This search covers 11 crystals that contain aluminium. The aim is a longitudinal speed of sound of 5.097 km/s, with a tolerance of 0.100 km/s, and the longitudinal speed of sound is computed with PBEsol in the unnamed code for one candidate at a time.

The following table lists the mean atomic mass of each candidate, known before the search.

\begin{tabular}{lrr}
\hline
candidate & structure & mean atomic mass (u) \\
\hline
Al2GaIn2Sb5 & R3m & 96.21 \\
AlGaIr2 & P4/mmm & 120.29 \\
AlCuRh2 & Pmm2 & 74.09 \\
AlGa3Cd4As4S4 & R3m & 69.61 \\
Zn2AlAuTe4 & I-42m & 108.14 \\
Zr2HfAlN4 & I-4m2 & 55.49 \\
Sc3AlGaN5 & Cm & 30.16 \\
TaNbAl10Pt4 & Cmmm & 82.75 \\
Al2In4AsP5 & Pmm2 & 61.92 \\
Al2Cu2TeS3 & C2 & 50.60 \\
Al5Cu & C2/m & 33.08 \\
\hline
\end{tabular}

We let earlier results guide the search. For crystals that contain aluminium, those with a higher mean atomic mass have mostly shown a lower longitudinal speed of sound.

For the first candidate, AlCuRh2, the result is 5.967 km/s. The result is above the target, which points to a crystal with a higher mean atomic mass. Next is Al2GaIn2Sb5 (96.21 u), giving 3.974 km/s. From a linear estimate through the last two points, the target corresponds to a mean atomic mass near 83.75 u. The closest candidate left is TaNbAl10Pt4, at 82.75 u, which yields 5.100 km/s. That matches the target of 5.097 km/s within the tolerance, and the search ends after three runs.